Among 11 elemental crystals, we are looking for one with a longitudinal speed of sound of 13.381 km/s, within 0.400 km/s. We compute the longitudinal speed of sound for one crystal after another, using MACE-MPA-0 in MACE. From earlier calculations, we already know the mean nearest-neighbour distance of each candidate:

<table>
<tr><th>candidate</th><th>structure</th><th>mean nearest-neighbour distance (Å)</th></tr>
<tr><td>C</td><td>Ia-3</td><td>1.4576</td></tr>
<tr><td>Ge</td><td>diamond</td><td>2.4765</td></tr>
<tr><td>Si</td><td>Cmcm</td><td>2.3469</td></tr>
<tr><td>Pt</td><td>fcc</td><td>2.8119</td></tr>
<tr><td>Si</td><td>I4_1/amd</td><td>2.4909</td></tr>
<tr><td>Hf</td><td>hcp</td><td>3.1318</td></tr>
<tr><td>V</td><td>bcc</td><td>2.5802</td></tr>
<tr><td>Ru</td><td>fcc</td><td>2.7075</td></tr>
<tr><td>Te</td><td>Pm-3m</td><td>3.1951</td></tr>
<tr><td>Li</td><td>R-3m</td><td>3.0383</td></tr>
<tr><td>Cr</td><td>bcc</td><td>2.4813</td></tr>
</table>

We can use a trend from earlier results: among elemental crystals, when the mean nearest-neighbour distance goes up, the longitudinal speed of sound mostly goes down. So when the longitudinal speed of sound should be lower, we pick a candidate whose mean nearest-neighbour distance is larger.

1. First up is Cr, with a longitudinal speed of sound of 7.231 km/s.
2. As the result falls short of the target, C, with a smaller mean nearest-neighbour distance of 1.4576 Å, is calculated next and gives 17.277 km/s.
3. The result exceeds the target. The next choice, Si (Cmcm), has a larger mean nearest-neighbour distance of 2.3469 Å and gives 7.704 km/s.

Here is where the search stops. The rule that guided us, together with everything computed so far, puts the mean nearest-neighbour distance we need somewhere between 1.4576 Å and 2.3469 Å, and none of the remaining candidates lies in that range. The nearest result came from C, with 17.277 km/s, compared with the target of 13.381 km/s.